### Screening crystals that contain selenium for a target minimum direct gap

The target was a minimum direct gap of 0.444 eV, within 0.040 eV. The candidates were 11 crystals that contain selenium. I calculated one at a time, with LDA in CP2K. From earlier calculations, the candidates have the following formation energies.

| candidate | structure | formation energy (eV/atom) |
|---|---|---|
| ScSb3Te4Se2 | R3m | -0.471 |
| Hg3Pb2Se5 | I-4m2 | -0.184 |
| Zn3CdSe4 | P-4m2 | -0.636 |
| Mg6CdTe5Se2 | R3m | -0.835 |
| Zn3CdSe3S | R3m | -0.685 |
| MgCdSe2 | R-3m | -0.813 |
| CsKMgSe2 | P-4m2 | -0.829 |
| Ge6Te2Se3S | Pm | -0.176 |
| GaSe | R3m | -0.568 |
| Sn4Se3S5 | R3m | -0.417 |
| Cd6Te5Se | P3m1 | -0.388 |

Earlier results for crystals that contain selenium show that those with a higher formation energy mostly have a smaller minimum direct gap. I used that to pick the next candidate. CsKMgSe2 came first, with a result of 1.718 eV. Too high. Next was Ge6Te2Se3S, with a higher formation energy of -0.176 eV/atom. The result was 0.225 eV. That falls short. A crystal with a lower formation energy should help, so I ran Cd6Te5Se, whose formation energy is -0.388 eV/atom. It gave 0.336 eV. A linear estimate from the last two results points to a formation energy near -0.594 eV/atom. The closest remaining candidate is GaSe (-0.568 eV/atom). The result was 0.725 eV. From the last two results, a linear estimate suggests a formation energy of about -0.438 eV/atom. So I ran Sn4Se3S5, whose formation energy of -0.417 eV/atom is closest. That gave 0.466 eV. This one fits, so I stopped here.